# Finding the biaxial strain in the (001) plane that gives Ba2SnO4 (I4/mmm) a chosen volume per atom

At which biaxial strain in the (001) plane does the volume per atom of Ba2SnO4 (I4/mmm) reach 17.6 Å³, within 0.1 Å³? optB88-vdW calculations in CP2K answer this. Runs are possible at -1.6, -0.8, 0, +0.8 and +1.6 %, and at no other setting.

We begin with 0 %. The result is 17.2 Å³. We know that stretching a crystal usually gives it more volume. With the current value too low, this points to +0.8 %, which yields 17.4 Å³. Through the last two results, a straight line hits the target near +1.60 %. At +1.6 %, the nearest setting we can use, we get 17.6 Å³. That is close enough to the target 17.6 Å³, and the search ends. It takes three runs in total.